At which pressure does the minimum direct gap of MgZnO2 (P3m1) reach 1.62 eV, within 0.01 eV? Calculations with PBE+D3(BJ) in ABINIT answer this. We use crystal structures that PBE relaxed beforehand. Only the settings 0, 2.5, 5, 7.5 and 10 GPa are available for a run, and the search stays within them.

A first run at 0 GPa returns 1.50 eV. The search starts at the end of the available range, but the value there is too low. As a result, every remaining candidate lies on one side, and 5 GPa comes next. It yields 1.58 eV.

A straight line through the last two runs reaches the target at about 7.5 GPa. The nearest available setting is 7.5 GPa, and it gives 1.62 eV. This lies within the tolerance, so the search stops after three runs.